At which pressure does the lattice parameter c of AlHgO2 (R-3m) reach 18.9808 Å, within 0.0200 Å? Calculations with PET-MAD-S 1.6 in UPET 0.3.1 answer this. We can compute the crystal only at 0, 2, 4 and 8 GPa.

Starting at 0 GPa, we get 19.2016 Å. So far the result is too high, and physics points the way: pressure usually shortens the lattice parameters. The search therefore tries 4 GPa and obtains 18.9824 Å. This one is within the tolerance, and the search finishes.